### Which of the films that contain aluminium comes closest to a target ionisation energy

The question is which of 13 films that contain aluminium has an ionisation energy of 4.68 eV, within 0.07 eV. The ionisation energy is calculated with PBE in ABINIT, one candidate at a time.

The table below lists the band gap of each candidate, as known from earlier calculations.

```
candidate           crystal structure                     film  band gap (eV)
AlGa4P5(100)                    I-4m2                    7.8 Å            1.3
LiAlO2(001)                  P4_12_12                    6.3 Å            3.8
GaAl3N4(010)                       Cm                    7.9 Å            2.4
Sc2AlN3(001)                   I4/mmm                   13.1 Å            0.2
KAlBrF3(100)                        –   7 Å, Br at the surface            4.4
Al5Sb2As3(110)                      –  10 Å, Sb at the surface            0.3
AlGa3As2P2(010)                    Cm                    4.0 Å            1.8
Al2Ga2AsP3(010)                    Cm                    3.9 Å            2.0
AlB2N3(100)                     I-4m2                    8.2 Å            1.5
Al2Ga3As3P2(11-20)                R3m                    4.0 Å            1.8
AlBN2(11-20)                      R3m                    5.7 Å            2.6
Al2CO(11-20)                    P-6m2                    5.2 Å            1.7
Al2O3(110)                       C2/m                   11.4 Å            3.3
```

For films that contain aluminium, earlier results suggest that a larger band gap usually comes with a higher ionisation energy, so the choice follows that trend.

The first candidate is KAlBrF3(100), and its ionisation energy comes out as 7.01 eV.

Too high. Moving to a smaller band gap, the next candidate is AlGa4P5(100) at 1.3 eV, giving 5.45 eV.

With the last result too high, Al5Sb2As3(110) follows (band gap 0.3 eV, which is smaller), and it gives 4.73 eV.

With that, the search is over, since this crystal meets the target within tolerance.